At which strain along [001] under uniaxial stress does the mean nearest-neighbour distance of TaWSi4 (Cmmm) come to 2.623 Å, within 0.002 Å? This is determined from PET-MAD-S 1.6 calculations carried out in UPET 0.3.1. Calculations can be carried out only at -2.25, -1.5, -0.75 and 0 %.

The search begins at 0 %, where the value is 2.630 Å. The current value is too high. It is known that stretching a crystal usually moves its atoms apart. The search therefore moves to −0.75 %, which yields 2.622 Å.

The result is within the tolerance, so the search is complete after two runs. From interpolation between the calculated points, a value of exactly 2.623 Å corresponds to about −0.656 %.